This section describes a search among 11 crystals of space group I-4m2 for a band gap of 1.9 eV, with a tolerance of 0.1 eV. Calculations are performed with B3LYP in VASP, one candidate at a time. The crystal structures used here had been relaxed beforehand with PBE. The following table gives the known mean atomic mass of every candidate.

| candidate | mean atomic mass (u) |
|---|---|
| Zn4SnS5 | 54 |
| Mg3Te2S | 60 |
| HfTiO4 | 48 |
| In5As2P3 | 82 |
| Ga5As2P3 | 59 |
| Al5As2P3 | 38 |
| Zn4CdTe5 | 101 |
| Zn4HgS5 | 62 |
| RbKSeBr6 | 76 |
| Ga3Sb2P | 81 |
| LaTi2TaO8 | 45 |

Earlier results for crystals of space group I-4m2 show that those with a higher mean atomic mass mostly have a smaller band gap. This is used to guide the choice of candidates.

The first candidate is Zn4HgS5, for which a band gap of 2.5 eV is obtained. The last result exceeds the target. A candidate with a higher mean atomic mass is therefore calculated: RbKSeBr6 (76 u), which yields 3.0 eV. The calculation of RbKSeBr6 does not follow the rule of thumb, as the result moved away from the target. Other factors besides the mean atomic mass are thus involved, and the search continues. A higher mean atomic mass is sought in the next candidate because the last result lies above the target. This leads to Zn4CdTe5, with 101 u, which gives 1.9 eV. The target is thereby met within the tolerance, and this crystal is taken as the one looked for.